Finding the biaxial strain in the (0001) plane that gives Nb3Mn8Al (P3m1) a chosen density

Which biaxial strain in the (0001) plane gives Nb3Mn8Al (P3m1) a density of 8.145 g/cm³? The tolerance is 0.010 g/cm³. Runs with PET-OMat-S in UPET 0.3.1 settle this. Only the settings -3, -2, -1 and 0 % are available for runs.

Run one is at 0 %. It gives 7.990 g/cm³.
It is known that stretching a crystal usually lowers its density. The value reached so far is too low. The next run therefore uses -1 %. Its result is 8.064 g/cm³.
A linear estimate from the last two runs puts the target near -2.1 %. The run is made at -2 %, the closest setting. The result is 8.142 g/cm³.
The result matches the target of 8.145 g/cm³ within the tolerance. The search stops after three runs.